# Among crystals of space group I-42m: finding a crystal with a given band gap

The task was to find a crystal with a band gap of 1.0 eV, within 0.1 eV, among 8 crystals of space group I-42m. Calculations used PBEsol in the unnamed code, one crystal after another. Earlier work had computed the mean nearest-neighbour distance for all candidates. The values follow.

```
candidate,mean nearest-neighbour distance (Å)
BeAl2SiN4,1.796
TlCd2AgSe4,2.619
AlCu2AgTe4,2.563
ZrHf3O8,2.063
Zr2HfTiSe8,2.559
Ag3PS4,2.235
YScAl2O6,1.935
MgCu2SnSe4,2.440
```

Among crystals of space group I-42m, a larger mean nearest-neighbour distance had mostly gone with a smaller band gap in earlier results. We used this to choose.

The search began with TlCd2AgSe4, which gave 0.0 eV. The result was below the target. We chose MgCu2SnSe4, whose mean nearest-neighbour distance was smaller at 2.440 Å. It gave 0.0 eV. This was too low. We picked Ag3PS4, with a smaller mean nearest-neighbour distance of 2.235 Å. The result was 0.9 eV. This was the one. It met the target of 1.0 eV, and the search ended after three runs.